The question here is which thickness of a film with (110) faces gives BaSe (rock salt) a surface energy of 0.589 J/m², within 0.002 J/m², and we settled it with PBE calculations in VASP. Calculations are available only at 4.7, 9.4, 14.1 and 18.9 Å, so the answer is limited to these settings.

Starting at 9.4 Å, we obtain 0.568 J/m². This is too low, and since one run does not show which way to go, we made a second run at 14.1 Å, which gives 0.588 J/m². This lies within the tolerance around the target of 0.589 J/m², so the search ends after two runs.